We have 11 sheets that contain cadmium and want the one whose ionisation energy is 8.0 eV, give or take 0.1 eV. Each candidate is calculated separately with PBE+D3(BJ) in GPAW.

For each candidate, the band gap is known from earlier work. The table lists them.

| candidate | form | band gap (eV) |
|---|---|---|
| Sc2CdSe4 | parallel, Se over a deeper Se | 1.282 |
| CdGeI4 | 2 layers | 1.892 |
| CdGeI6 | single layer | 0.344 |
| CdCl2 | 3 layers | 3.641 |
| CaCdBr4 | single layer | 3.391 |
| ZnCdBr4 | 2 layers | 3.112 |
| CdBiClO2 | single layer | 3.164 |
| CdF2 | parallel, F over a deeper F | 3.477 |
| CdHgCl4 | 2 layers | 2.651 |
| MgCdBr2Cl2 | single layer | 3.627 |
| Cd2I3Cl | single layer | 2.253 |

What helps in picking candidates is that, for sheets that contain cadmium, earlier results mostly pair a larger band gap with a higher ionisation energy.

First up is CdGeI6, with an ionisation energy of 6.1 eV.

Too low. A larger band gap should help, so CdHgCl4 is next, with a band gap of 2.651 eV, and it gives 7.6 eV.

A linear estimate from the last two results suggests a band gap of about 3.266 eV. Among those left, CdBiClO2 is closest with 3.164 eV. Its result is 6.9 eV.

Contrary to the rule of thumb, CdBiClO2 ends up further from the target, so other things besides the band gap matter. To bring the value up, the next candidate needs a larger band gap. That is CdCl2, with 3.641 eV, which gives 8.0 eV.

So this crystal is the one, found after four runs.